I looked among 9 films that contain niobium for a density of states near the Fermi level of 0.79 states/eV per atom, within 0.02 states/eV per atom. The density of states near the Fermi level was calculated for one candidate after another, with PBEsol in VASP 6.6.1. For each candidate, the mean nearest-neighbour distance is already known from earlier calculations. I collect these values in the following table.

| candidate | crystal structure | film | mean nearest-neighbour distance (Å) |
|---|---|---|---|
| ScNbC2(11-20) | R-3m | 9.5 Å | 2.1244 |
| Nb3Zn2(001) | – | 8 Å, Zn at the surface | 2.7810 |
| NbAs2(110) | I4/mmm | 9.6 Å | 2.6291 |
| TiNbRu2(110) | Heusler | 8.7 Å | 2.5950 |
| Nb2Ru3O10(001) | – | 8 Å, Nb at the surface | 1.8756 |
| NbAlNi2(110) | Heusler | 4.2 Å | 2.4124 |
| TiNb3CN3(11-20) | R3m | 4.6 Å | 2.0836 |
| HfNbN2(001) | Pmmn | 10.5 Å | 2.1763 |
| Nb3CN2(001) | Immm | 9.4 Å | 2.1244 |

Among films that contain niobium, earlier results show that those with a larger mean nearest-neighbour distance mostly have a higher density of states near the Fermi level. I used this to guide the choice.

For the first candidate, TiNb3CN3(11-20), the density of states near the Fermi level is 0.60 states/eV per atom.

Since the result is too low, the next candidate has a larger mean nearest-neighbour distance. I chose NbAlNi2(110) (2.4124 Å), which gives 0.79 states/eV per atom.

This crystal is the one I was looking for.